Finding the pressure that gives AlS (P6_3/mmc) a specified minimum direct gap

The task is to find the pressure at which the minimum direct gap of AlS (P6_3/mmc) reaches 2.595 eV, within 0.010 eV. This is answered by calculations with r2SCAN+rVV10 in the unnamed plane-wave code. A run may be performed at each of the settings 0, 1.5, 3 and 6 GPa, but at no other setting.

The initial calculation at 6 GPa yields 2.494 eV. The first run, at the extreme setting, gave a value that was too low, which leaves only one direction open. The run at 3 GPa comes next and yields 2.568 eV. The straight line through the two most recent results meets the target at roughly 1.9 GPa. At 1.5 GPa, the nearest setting available, the result is 2.618 eV. The search ends without a setting that reaches 2.595 eV within the tolerance. Between the neighbouring settings 1.5 GPa and 3 GPa the target is crossed, but neither result is close enough. Of the two, 1.5 GPa comes closest with 2.618 eV. Interpolating linearly gives about 2.2 GPa.

The runs described above are listed in the table below, in the order in which they were carried out.

\begin{tabular}{lr}
\hline
pressure (GPa) & minimum direct gap (eV) \\
\hline
6 & 2.494 \\
3 & 2.568 \\
1.5 & 2.618 \\
\hline
\end{tabular}